Which of 8 crystals of space group R3m has a maximum zone-centre phonon frequency without LO shift of 648.53 cm⁻¹, within 20.00 cm⁻¹? The maximum zone-centre phonon frequency without LO shift is calculated for one candidate at a time, with revPBE+D3(BJ) in VASP. Below is the mean nearest-neighbour distance of each candidate, taken from earlier calculations.

```
candidate,mean nearest-neighbour distance (Å)
ZnHgTeS,2.452
In2TeSe,2.752
AlAgSeS,2.304
NaAlSeS,2.325
Al2TeSe,2.539
MgSnN2,2.044
AlCuSeS,2.253
ZnCdTeSe,2.536
```

Among crystals of space group R3m, a larger mean nearest-neighbour distance mostly goes with a lower maximum zone-centre phonon frequency without LO shift. Earlier results show this. We use it to pick the next candidate.

Candidate one is AlCuSeS. Its calculated maximum zone-centre phonon frequency without LO shift is 537.19 cm⁻¹.

The value is below the target. Next is MgSnN2, with a smaller mean nearest-neighbour distance of 2.044 Å. It gives 661.88 cm⁻¹.

Close enough. This is the crystal with a result near 648.53 cm⁻¹, and no more candidates are needed.